Which of 12 films with (110) faces has an electron affinity of 1.215 eV, within 0.100 eV? The electron affinity is calculated for one candidate at a time with revTPSS in VASP 6.6.1. A separate relaxation with r2SCAN supplied the crystal structures.

Earlier calculations give the band gap of every candidate. These values are collected in the following table.

```
candidate     crystal structure                     film  band gap (eV)
LiSi2N3(110)             Cmc2_1                   13.8 Å            3.9
AlAs(110)                     –  14 Å, As at the surface            0.9
Ag4WO4(110)              I4/mmm                    9.9 Å            1.1
Li2SiO3(110)             Cmc2_1                    9.3 Å            4.5
CdGeAs2(110)              I-42d                    6.3 Å            0.5
AgInTe2(110)              I-42d                    9.1 Å            1.2
InAs(110)           zinc blende                    6.5 Å            0.5
NaNO2(110)                 Imm2                   14.8 Å            2.7
TaRhO4(110)              I4_1md                    4.7 Å            1.0
YScInN3(110)               I4mm                    9.4 Å            0.9
MgTe2(110)                 Pa-3                   12.4 Å            1.1
TiSnS4(110)                Imma                    5.0 Å            1.0
```

Among films with (110) faces, a larger band gap has in earlier results mostly gone together with a smaller electron affinity. The search draws on this tendency.

A first calculation for TaRhO4(110) gives an electron affinity of 6.129 eV. The value lies above the target. A larger band gap is called for, and Li2SiO3(110), at 4.5 eV, gives 1.194 eV. The result falls within the tolerance around the target. This crystal is therefore the one looked for, found after two runs.